**Finding a wanted band gap among crystals of space group Fd-3m**

Aim: among 8 crystals of space group Fd-3m, find one with a band gap of 2.4 eV, within 0.1 eV. Candidates are calculated one by one with mBJ in VASP 6.6.1. Before these calculations, the crystal structures had been relaxed with PBEsol.

Known mean atomic mass of the candidates:

```json
[
  {"candidate": "SiO2", "mean atomic mass (u)": 20.0},
  {"candidate": "Y2Hf2O7", "mean atomic mass (u)": 58.8},
  {"candidate": "Ca2Ta2O7", "mean atomic mass (u)": 50.4},
  {"candidate": "Y2Ti2O7", "mean atomic mass (u)": 35.0},
  {"candidate": "ScGaN2", "mean atomic mass (u)": 35.7},
  {"candidate": "Sn3N4", "mean atomic mass (u)": 58.9},
  {"candidate": "Si3N4", "mean atomic mass (u)": 20.0},
  {"candidate": "Hf3N4", "mean atomic mass (u)": 84.5}
]
```

For crystals of space group Fd-3m, earlier results suggest that the band gap is mostly smaller where the mean atomic mass is higher, so the choice follows the mean atomic mass.

Si3N4 comes first. Its band gap is 4.7 eV. The result is too high. Next comes ScGaN2, whose mean atomic mass is higher (35.7 u). It gives 2.4 eV. With this result the search has found its crystal, after two runs.